### Searching crystals of space group P-4m2 for a target mean nearest-neighbour distance

We search 13 crystals of space group P-4m2 for a mean nearest-neighbour distance of 2.23 Å within 0.02 Å, computing one candidate at a time with LDA in SIESTA 5.4.2. For each candidate you already know the mean atomic mass, as listed here.

| candidate | mean atomic mass (u) |
|---|---|
| GaBP2 | 36 |
| Ti2CuSb3 | 87 |
| Hg2SeS | 128 |
| SnSO | 56 |
| ZnSnAs2 | 83 |
| Pb2SeO | 127 |
| SiPb3 | 162 |
| HgZnTe2 | 130 |
| LiAgSnN2 | 52 |
| InCuSe2 | 84 |
| Al3AgAs2Se2 | 62 |
| CdPbS2 | 96 |
| SrHfBi4Sb2 | 168 |

Earlier results for crystals of space group P-4m2 show that a higher mean atomic mass mostly goes with a larger mean nearest-neighbour distance. We use this to choose the next candidate.

CdPbS2 comes first, with a mean nearest-neighbour distance of 2.60 Å.

Too high, so you choose LiAgSnN2, whose mean atomic mass is lower at 52 u. The calculation gives 2.16 Å.

To raise the value, you take Al3AgAs2Se2, with a higher mean atomic mass (62 u), and obtain 2.45 Å.

A straight line through the last two results puts the target at a mean atomic mass of about 54 u. Of the candidates left, SnSO comes nearest with 56 u, and it gives 2.22 Å.

That matches the target of 2.23 Å, and the search ends after four runs.